**Crystals of space group Pnc2 that contain oxygen: selection by lattice parameter b**

Question: which of 8 crystals of space group Pnc2 that contain oxygen has a lattice parameter b of 4.783 Å, within 0.020 Å? The lattice parameter b is calculated with PBE in GPAW, one candidate at a time.

Candidates and their known mean atomic mass:

| candidate | mean atomic mass (u) |
|---|---|
| WSiO4 | 45.99 |
| HfSnO4 | 60.20 |
| SiGeO4 | 27.45 |
| TiGeO4 | 30.75 |
| SnSiO4 | 35.13 |
| GeSnO4 | 42.56 |
| HfGeO4 | 52.52 |
| HfTiO4 | 48.39 |

Trend for crystals of space group Pnc2 that contain oxygen from earlier results: higher mean atomic mass, mostly larger lattice parameter b. The search follows this trend.

The first candidate is SnSiO4. Its lattice parameter b comes out as 4.519 Å.

This is too low, so a crystal with a higher mean atomic mass is next: HfTiO4, with a mean atomic mass of 48.39 u. It gives 4.789 Å.

This crystal satisfies the tolerance for the target value 4.783 Å, which ends the search after two runs.